# Search over pressure for a target density in WMoO4 (Cm)

For WMoO4 (Cm), the pressure is adjusted until the density comes to 8.487 g/cm³, within 0.030 g/cm³. The density is calculated with PBE+D3(BJ) in VASP. Runs are available only at 0, 1.5, 3 and 4.5 GPa.

The first run, at 0 GPa, gives 8.296 g/cm³. So far the result is too low. Because pressure raises the density, the search moved to 3 GPa. That run gave 8.659 g/cm³. A straight line through the last two runs reaches the target at about 1.6 GPa. The nearest available setting is 1.5 GPa. It gives 8.502 g/cm³. This is within the tolerance of the target, so the search stops.